## Matching a required ionisation energy within a set of single layers that contain bromine

Among 12 single layers that contain bromine, I look for an ionisation energy of 5.30 eV within 0.09 eV. Each candidate is calculated in turn with PBE+D3(BJ) in VASP. For each candidate, earlier calculations provide the mean nearest-neighbour distance, which I list below.

```
candidate,mean nearest-neighbour distance (Å)
TiIrBr6,2.518
Re3Te2Se2Br,2.570
SrPbI2Br2,3.118
AuBr,2.498
InSb2Se4Br,2.710
ZnSnBr6,2.633
CuTeBr,2.507
GaCuBr4,2.564
GdYBr6,2.804
HfBrN,2.328
MgBr2,2.675
Bi2BrClO2,2.594
```

I guide the selection by a trend seen in earlier results for single layers that contain bromine: a larger mean nearest-neighbour distance mostly comes with a higher ionisation energy. I begin with SrPbI2Br2 and find an ionisation energy of 6.63 eV. Since the value is too high, the next candidate should have a smaller mean nearest-neighbour distance. I take GdYBr6 (2.804 Å), which yields 7.47 eV. With GdYBr6, the value moved away from the target. Evidently the mean nearest-neighbour distance is not the only factor at play. Since the value is too high, the next candidate should have a smaller mean nearest-neighbour distance. I take AuBr (2.498 Å), which yields 5.35 eV. I therefore take this crystal as the one I was looking for, since its result meets the target within the tolerance. In total I made three runs.